# The band gap of crystals that contain bromine: a targeted search

This protocol describes a search through 8 crystals that contain bromine for a band gap of 1.67 eV, within 0.10 eV. The candidates are calculated one by one with GPAW at the PBEsol+D3(BJ) level. The calculations used structures that had first been relaxed with PBE+D3(BJ). Each candidate is listed below with its mean atomic mass, which is known in advance.

```json
[
  {"candidate": "MgZnBr4 (C2/m)", "mean atomic mass (u)": 68.2},
  {"candidate": "Hg2AsBr (R3m)", "mean atomic mass (u)": 139.0},
  {"candidate": "CaHBr (P4/nmm)", "mean atomic mass (u)": 40.3},
  {"candidate": "AlBr3 (C2/m)", "mean atomic mass (u)": 66.7},
  {"candidate": "Au2IBr (I4_1md)", "mean atomic mass (u)": 150.2},
  {"candidate": "NaGaBr4 (Cmcm)", "mean atomic mass (u)": 68.7},
  {"candidate": "SbSeBr (Pnma)", "mean atomic mass (u)": 93.5},
  {"candidate": "AuBr (I4_1/amd)", "mean atomic mass (u)": 138.4}
]
```

For crystals that contain bromine, earlier results indicate that the band gap is mostly smaller when the mean atomic mass is higher. The next candidate is chosen with this in mind. We begin with AlBr3. Result: 3.58 eV. The result is above the target. We therefore choose a candidate with a higher mean atomic mass, namely AuBr (138.4 u), and obtain 1.64 eV. This value matches the target of 1.67 eV, so the crystal is the one sought, and we stop here.